Using UPET 0.3.1 and PET-OMat-S, we look for the biaxial strain in the (001) plane at which the calculated density of Fe3Co2 (Fmmm) equals 8.158 g/cm³, allowing a deviation of 0.010 g/cm³. The calculations in this exercise can only be run at the following settings: 0, +0.75, +1.5 and +2.25 %.

A first run at 0 % gives a value of 8.324 g/cm³.

Our current result is too high, and we know that stretching a crystal usually lowers its density. This tells us which side of the range to search, and the next run, with +0.75 %, gives 8.241 g/cm³.

A straight line through the last two runs reaches the target at about +1.50 %. The nearest available setting is +1.5 %, and it gives 8.164 g/cm³.

Since the value now falls within the tolerance, no further runs are needed, and the search finishes after three runs.